### Tuning the volume per atom of Si2GeO6 (C222) by adjusting the pressure

Which pressure gives Si2GeO6 (C222) a volume per atom of 14.2 Å³, within 0.1 Å³? To find out, we ran PBEsol calculations in Quantum ESPRESSO at several settings. Only the settings 0, 2, 4, 6 and 8 GPa were available for the runs.

We begin at 0 GPa, which yields 14.6 Å³.

With the value too high, the choice of the next setting follows from the fact that pressure lowers the volume per atom. Accordingly, 4 GPa is tried next, and it yields 14.2 Å³. This lies within the tolerance, which completes the search.